**Which of the crystals with the spinel structure meets the formation energy target**

Target: a formation energy of -2.3789 eV/atom, within 0.0900 eV/atom, among 15 crystals with the spinel structure. Calculations run one candidate at a time, with SevenNet-l3i5 in SevenNet. Earlier calculations give the volume per atom of every candidate:

| candidate | volume per atom (Å³) |
|---|---|
| CdRh2O4 | 12.71 |
| Lu2MgS4 | 23.78 |
| Lu2HgS4 | 24.76 |
| LiCu2F4 | 11.79 |
| LiTi2O4 | 10.84 |
| Mg2GeO4 | 10.39 |
| NaTi2O4 | 11.83 |
| ZnIn2O4 | 13.28 |
| In2CdO4 | 14.48 |
| Li2ZnCl4 | 20.38 |
| Mn2NiS4 | 16.08 |
| ZnAl2Se4 | 21.84 |
| Ti2FeS4 | 17.89 |
| Mn2NiSe4 | 19.01 |
| Mg2SiO4 | 9.66 |

For crystals with the spinel structure, earlier calculations found a higher formation energy mostly where the volume per atom is larger. The next candidate is picked on that basis.

The search begins with Ti2FeS4, whose formation energy is -1.0602 eV/atom. The value lies above the target. A smaller volume per atom is called for, and Mg2SiO4, at 9.66 Å³, gives -2.7421 eV/atom. Linear estimate from the last two results: a volume per atom of about 11.44 Å³. Next is LiCu2F4 (11.79 Å³), the closest left, with -1.7879 eV/atom. A linear estimate from the last two results points to a volume per atom near 10.47 Å³. The closest remaining candidate is Mg2GeO4, at 10.39 Å³, which gives -2.3317 eV/atom. Close enough to -2.3789 eV/atom, so this crystal is the one looked for.